This section searches 10 crystals of space group C2/c for a density of 6.040 g/cm³ within 0.200 g/cm³, calculating one candidate at a time with r2SCAN in the unnamed plane-wave code. The following table lists the candidates together with the mean atomic mass of each, already known.

```
candidate	mean atomic mass (u)
K2CO3	23.0
NaLiNb2O6	31.2
Nb2O5	38.0
Sc3GaN4	32.6
KFeSe2	63.2
AsO2	35.6
Sc2InN3	41.1
AuPt2	195.7
InAuS3	81.6
Ga2Co3GeSn	72.5
```

Among crystals of space group C2/c, a higher mean atomic mass has mostly gone with a higher density in earlier results, and the choice is made accordingly.

The first candidate is AuPt2, whose density comes out as 20.333 g/cm³.

Being above the target, the result points to a crystal with a lower mean atomic mass. For Sc2InN3, with 41.1 u, the calculation gives 5.785 g/cm³.

Being below the target, the result points to a crystal with a higher mean atomic mass. For KFeSe2, with 63.2 u, the calculation gives 3.734 g/cm³.

Against the expected tendency, KFeSe2 lies further from the target than the previous candidate. The mean atomic mass is thus not the only factor, and the search goes on. Since the value is too low, the search moves to a higher mean atomic mass and takes InAuS3 (81.6 u), which yields 6.095 g/cm³.

This is the crystal that was looked for, and the search stops here.